This search looks among 12 crystals that contain zinc for a bulk modulus of 82.45 GPa within 1.00 GPa. Candidates are taken one by one, and each is calculated with Stillinger-Weber in LAMMPS.

The volume per atom of each candidate is known from earlier calculations and is listed in the table below.

| candidate | volume per atom (Å³) |
|---|---|
| ZnHg8Te6S3 (P31m) | 29.931 |
| Zn2Cd2SeS3 (Cm) | 22.913 |
| Zn2Cd3TeSe4 (Cm) | 26.762 |
| Zn2Cd2TeSe3 (R3m) | 26.415 |
| Zn7Se2S5 (I-4m2) | 20.739 |
| ZnCd4S5 (Cm) | 23.741 |
| ZnHgS2 (Pmn2_1) | 22.357 |
| Zn10Te3SeS6 (P1) | 22.802 |
| ZnCdHgS3 (Cm) | 23.106 |
| Zn3TeSeS (Cm) | 23.756 |
| Zn3Cd5Te8 (Cm) | 31.769 |
| Zn5TeSeS3 (C222_1) | 22.126 |

Earlier results for crystals that contain zinc show that those with a larger volume per atom mostly have a lower bulk modulus, and we use this to guide the choice.

The search begins with ZnCdHgS3, for which the bulk modulus is 67.73 GPa. This is too low, so we move to a crystal with a smaller volume per atom: Zn7Se2S5, with 20.739 Å³. It gives 81.99 GPa. The result is within the tolerance, so this is the crystal we were looking for.